# Selection of crystals that contain indium by band gap

Which of 12 crystals that contain indium has a band gap of 0.605 eV, within a tolerance of 0.090 eV? To answer this, the band gap is computed for each candidate in turn with PBEsol in VASP. The table below gives the mean atomic mass, known in advance, for every candidate.

```
candidate           mean atomic mass (u)
GaIn3As2N2 (P3m1)                     74
Y2GaInO6 (P-6m2)                      46
Sc3InN4 (Cmmm)                        38
InB2N3 (Cmc2_1)                       30
In4Sn3Pb (I-42m)                     128
GaIn2BP4 (Pm)                         54
Ca4In4Sb3As (R3m)                     88
AlIn3SbP3 (R3m)                       73
La6InCdC2 (P4/mmm)                   108
In4SbAs3 (Pc)                        101
In2AuSb3 (P-3m1)                     132
Sr2TaInO6 (P4/mmm)                    57
```

Earlier results for crystals that contain indium show that those with a higher mean atomic mass mostly have a smaller band gap, and this tendency guides the choice of candidates. For InB2N3, the first candidate, the band gap is found to be 2.524 eV. Since the value exceeds the target, the search turns to a crystal with a higher mean atomic mass, namely La6InCdC2 (108 u). The result is 0.000 eV. A linear estimate from the last two results puts the target near a mean atomic mass of 89 u. Of the candidates still available, Ca4In4Sb3As, at 88 u, is closest, and its calculation yields 0.330 eV. A linear estimate based on the last two calculations gives a mean atomic mass of approximately 71 u. The search continues with AlIn3SbP3, whose mean atomic mass of 73 u is the nearest available, and obtains 0.347 eV. Since the value falls short of the target, the search turns to a crystal with a lower mean atomic mass, namely GaIn2BP4 (54 u). The result is 0.265 eV. The result for GaIn2BP4 moved away from the target, contrary to the rule of thumb, which shows that the mean atomic mass does not determine the outcome alone. The search continues nonetheless. As the result is too low, Sc3InN4 is chosen next, its mean atomic mass of 38 u being lower. It produces 0.678 eV. This crystal thus satisfies the condition of the search, which ends here.